The aim is to identify the biaxial strain in the (001) plane for which ZnGeN2 (Pna2_1) exhibits a band gap of 3.33 eV within 0.01 eV. The calculations employ HSE06@PBE as implemented in GPAW 26.7.0. Prior to these calculations, all structures had been relaxed using PBEsol. Calculations could be carried out only at -3, -1.5, 0, +1.5 and +3 %.

A first calculation is made at -3 %, giving 3.35 eV. A result that is too high at the outermost setting leaves only one direction open. The subsequent run therefore used 0 %, for which the value was 3.27 eV. As the target falls between the values at -3 % and 0 %, the next calculation is performed at -1.5 %, returning 3.33 eV. With this result inside the tolerance, the search is complete after three runs in total.